The aim is to find the biaxial strain in the (001) plane for which LiGaSeS (I2_12_12_1) has a volume per atom of 21.347 Å³, to within 0.020 Å³. Calculations with PBEsol, carried out in GPAW 26.7.0, serve this purpose. Results can be obtained at -1.5, -0.75, 0, +0.75 and +1.5 %, and at no other settings.

The starting point is 0 %, which gives 21.592 Å³. It is known that stretching a crystal usually gives it more volume. As the value at this stage is too high, the search proceeds to −1.5 %, which gives 21.359 Å³. With this result the target of 21.347 Å³ is met within the tolerance, and the search is complete.